## Dependence of the maximum zone-centre phonon frequency without LO shift of MgZnPI (P3m1) on biaxial strain in the (0001) plane

The biaxial strain in the (0001) plane at which the maximum zone-centre phonon frequency without LO shift of MgZnPI (P3m1) reaches 377.3 cm⁻¹, within 2.0 cm⁻¹, is determined from AM05 calculations performed with SIESTA. No settings other than -0.8, 0, +0.8 and +1.6 % were available for the calculations.

The search is started at 0 %, where 402.9 cm⁻¹ is obtained. Being too high, this value is followed by a second run at -0.8 %, which is needed to determine the direction of change and gives 415.6 cm⁻¹.

A linear estimate from the last two runs places the target near +1.61 %, so the closest available setting, +1.6 %, is used next and yields 376.9 cm⁻¹. The target of 377.3 cm⁻¹ is thus met at +1.6 %, with 376.9 cm⁻¹, after three runs.